# Tuning the biaxial strain in the (100) plane to reach a chosen density for HfSiO4 (Cmmm)

The exercise asked at which biaxial strain in the (100) plane the density of HfSiO4 (Cmmm) reached 7.00 g/cm³, within 0.03 g/cm³. Calculations with PBE in VASP 6.6.1 were used to answer it. Calculations were limited to the settings -2.4, -1.2, 0, +1.2 and +2.4 %.

The search started with a run at 0 %, which gave 7.23 g/cm³. At this stage the value was too high. It is known that stretching a crystal usually lowers its density. The search therefore continued with +2.4 %, and the result was 6.99 g/cm³. This was within the tolerance of the target, and the search ended after two runs.